Question: which of 10 crystals of space group Pmmn that contain nitrogen has a lattice parameter c of 6.088 Å, within 0.020 Å? We calculate the lattice parameter c with PET-MAD-S 1.6 in UPET, one candidate at a time. Known beforehand, the mean atomic mass of the candidates:

```
candidate  mean atomic mass (u)
ScTiN2                    30.21
Ti2CN                     30.44
TaNbN2                    75.47
Ti2NbN3                   38.44
ScAlN2                    24.99
ScGaN2                    35.67
Nb2CN                     52.96
Sc4AlInN6                 33.81
YScN2                     40.47
ScInN2                    46.95
```

For crystals of space group Pmmn that contain nitrogen, earlier results point one way: a higher mean atomic mass mostly comes with a larger lattice parameter c. The choice of candidate follows this.

We start with ScInN2, which gives 6.426 Å.

Too high. So next a crystal with a lower mean atomic mass: YScN2, whose mean atomic mass is 40.47 u. It gives 6.661 Å.

YScN2 moves us away from the target instead of toward it. The mean atomic mass alone does not settle it. We go on searching. Since that is too high, we pick a crystal with a lower mean atomic mass, namely Ti2CN at 30.44 u. It gives 6.095 Å.

This is the crystal that was sought, with a value matching 6.088 Å.